# Crystals of space group P4/mmm with a given degree of spin polarisation near the Fermi level

Which of 10 crystals of space group P4/mmm has a degree of spin polarisation near the Fermi level of 28.31 %, within 2.00 %? The degree of spin polarisation near the Fermi level is calculated for one candidate at a time with WC in GPAW. Earlier calculations provide the volume per atom for every candidate, as shown below.

\begin{tabular}{lr}
\hline
candidate & volume per atom (Å³) \\
\hline
FeNiAu2 & 14.3 \\
FeNiPt2 & 13.2 \\
NbCo2Ni & 11.8 \\
CrFe3 & 11.1 \\
CoAg & 13.8 \\
FeNi & 10.9 \\
NiAg & 13.6 \\
CaNiO2 & 11.2 \\
NbCo2Pt & 13.0 \\
FeAg & 14.3 \\
\hline
\end{tabular}

In earlier results for crystals of space group P4/mmm, those with a larger volume per atom mostly showed a higher degree of spin polarisation near the Fermi level. Candidates are chosen with this in mind.

1. Starting with NbCo2Pt, the result is 33.41 %.
2. To lower the result, NbCo2Ni, with a smaller volume per atom of 11.8 Å³, is calculated next: 51.15 %.
3. With NbCo2Ni the result moved away from the target, so volume per atom is an imperfect guide. To lower the result, FeNi, with a smaller volume per atom of 10.9 Å³, is calculated next: 28.05 %.

This crystal is therefore the one sought, and the search ends.